The task is to find a biaxial strain in the (001) plane for Lu2MgS4 (spinel). At that biaxial strain in the (001) plane, the density should be 5.17 g/cm³, within 0.01 g/cm³. Calculations with PBEsol in VASP answer this. The settings at which a calculation may be performed are restricted to 0, +1.2, +2.4 and +3.6 %.

The first run is at 0 %. It gives 5.21 g/cm³. So far the result was too high. It is known that stretching a crystal usually lowers its density. That pointed to +2.4 % as the next setting. The run gave 5.14 g/cm³.

A linear estimate from the last two runs points to about +1.4 %. The run at +1.2 % is the nearest possible. Its value is 5.17 g/cm³. The value is close enough to the target. No further runs are needed.